The minimum direct gap of GaCuSe2 (I-42d) as a function of pressure

We want to find the pressure at which GaCuSe2 (I-42d) has a minimum direct gap of 0.808 eV, to within 0.010 eV. The calculations use r2SCAN in the unnamed plane-wave code. Calculations can be done at 0, 1, 2, 3 and 4 GPa and at no other settings.

At 0 GPa, the first result is 0.566 eV. We started at the edge of the range and landed too low. From here the search can only go one way, so we try 2 GPa. This gives 0.690 eV. From a linear estimate, the target should lie near 3.9 GPa. The closest setting available is 4 GPa, giving 0.805 eV. So 4 GPa does it, with 0.805 eV. That took three runs.

The table below lists all the runs described above, in the order they were made.

| pressure (GPa) | minimum direct gap (eV) |
|---|---|
| 0 | 0.566 |
| 2 | 0.690 |
| 4 | 0.805 |